Using Quantum ESPRESSO with PBEsol, we search for the share of N replaced by C that brings the gap between filled and empty levels of TiSiGe2N4O2 (P1) to 1.022 eV within 0.040 eV. Calculations are available only at 0, 8.33, 12.5 and 25 %.

We start at 12.5 % and obtain 0.900 eV. The value is too low. To learn which way to move, a second run at 0 % is made, giving 2.684 eV. Between 0 % and 12.5 % the result crosses the target, so the run at 8.33 % follows, giving 0.995 eV. The search is complete after three runs, since this value matches the target within the tolerance.